### Selecting from crystals that contain aluminium by effective electron mass

We look for a crystal among 13 crystals that contain aluminium whose effective electron mass is 0.23 mₑ, to within 0.03 mₑ. Each candidate is calculated in turn with PBEsol, using VASP 6.6.1. For each candidate, the band gap is already known from previous calculations. The values are:

| candidate | band gap (eV) |
|---|---|
| YAl2InN4 (Cm) | 1.47 |
| AlCd2AuTe4 (I-42m) | 0.39 |
| AlInCdTe2S2 (C2) | 1.10 |
| AlGa2InSb2AsP (Cm) | 0.37 |
| LaAlS3 (R-3c) | 1.34 |
| AlGa2B3N6 (P31m) | 3.68 |
| Al2Cu2S3O (Pm) | 0.70 |
| Al2Ga5InAs8 (Cm) | 0.35 |
| Al2O3 (R3m) | 4.07 |
| Sc4AlGa2BN8 (P1) | 1.42 |
| Sc2AlInN4 (I-4m2) | 1.34 |
| Al5B2P7 (Imm2) | 0.76 |
| MgAlIn3CdO8 (R3m) | 1.60 |

Among crystals that contain aluminium, a larger band gap has mostly gone together with a larger effective electron mass in earlier results. The search uses this as a guide. Starting with AlGa2B3N6, we obtain an effective electron mass of 0.57 mₑ. Since the value is too high, the next candidate is MgAlIn3CdO8, with a smaller band gap of 1.60 eV. Its result is 0.23 mₑ. This crystal is the one sought, and the search ends with two runs in total.